### A search of single layers for a specified electron affinity

Among 9 single layers, we look for an electron affinity of 2.3 eV, within 0.1 eV, by computing one candidate at a time with LDA in GPAW. We relax all crystal structures with r2SCAN+rVV10 before these calculations.

We list the band gap of all candidates, taken from earlier calculations, in the table below.

| candidate | band gap (eV) |
|---|---|
| B2O3 | 5.1 |
| SnBiSbTe4 | 0.6 |
| PtSnSe4 | 0.8 |
| HfSnO3 | 3.4 |
| PbO | 2.6 |
| MgSnP2S6 | 1.8 |
| Ge2Sb2Se5 | 0.5 |
| TlF | 3.4 |
| CoSbS3 | 0.3 |

The choice of candidates follows a trend seen in earlier results for single layers. In these, a larger band gap usually comes with a smaller electron affinity.

The search begins with Ge2Sb2Se5, which yields 5.0 eV. The result lies above the target, which points to HfSnO3 with its larger band gap of 3.4 eV. It yields 2.3 eV. The crystal thus meets the target of 2.3 eV, and no further candidate is needed.